The question is which of 16 point defects in crystals that contain oxygen has a maximum atomic orbital moment of 0.127 μB, within 0.009 μB. The maximum atomic orbital moment is calculated for one candidate at a time with PBEsol+SOC in VASP. All structures had been relaxed beforehand, with r2SCAN. For reference, maximum atomic spin moment is listed below for all candidates, taken from calculations made earlier.

\begin{tabular}{lrrr}
\hline
candidate & crystal structure & defect & max. spin moment of an atom (μB) \\
\hline
YVO4 & I4\_1/a & W-doped, cell of 24 atoms & 0.359 \\
La2MgCoO6 & R-3 & Rh-doped, cell of 40 atoms & 0.691 \\
BiFeO3 & R3c & Be-doped, cell of 40 atoms & 3.622 \\
GaInO3 & P6\_3/mmc & Co-doped, cell of 40 atoms & 1.669 \\
SrO2 & Cmcm & Y-doped, cell of 36 atoms & 0.408 \\
BeO & wurtzite & middle pair of P dopants, cell of 32 atoms & 0.326 \\
MgMoO4 & C2/m & Cu-doped, cell of 24 atoms & 0.616 \\
PbO2 & Pbcn & Al-doped, cell of 24 atoms & 0.395 \\
Zr3TiO8 & I-42m & Zr vacancy (8-fold site), cell of 23 atoms & 0.543 \\
TiO2 & rutile & 25\% La & 0.585 \\
ZrSiO4 & I4\_1/amd & Ta-doped, cell of 48 atoms & 0.678 \\
SiO2 & P6\_322 & Fe-doped, cell of 36 atoms & 3.150 \\
ScVO4 & I4\_1/a & Cd-doped, cell of 24 atoms & 0.555 \\
LiO & P6\_3/mmc & Fe-doped, cell of 72 atoms & 2.921 \\
BiVO4 & I4\_1/a & Zr-doped, cell of 24 atoms & 0.675 \\
BaFeO3 & P6\_3/mmc & Co-doped, cell of 30 atoms & 3.569 \\
\hline
\end{tabular}

Earlier results for point defects in crystals that contain oxygen show that those with a larger maximum atomic spin moment mostly have a larger maximum atomic orbital moment. This was used to guide the choice of candidates.

A first calculation for Fe-doped LiO yields 0.591 μB. The result is above the target. W-doped YVO4, whose maximum atomic spin moment is smaller (0.359 μB), is calculated next, and 0.001 μB is obtained. Fitting a straight line to the last two results gives a maximum atomic spin moment of about 0.906 μB. So Rh-doped La2MgCoO6 is next, at 0.691 μB. Its result is 0.123 μB. The target of 0.127 μB is met within the tolerance, so this crystal is the one that was looked for.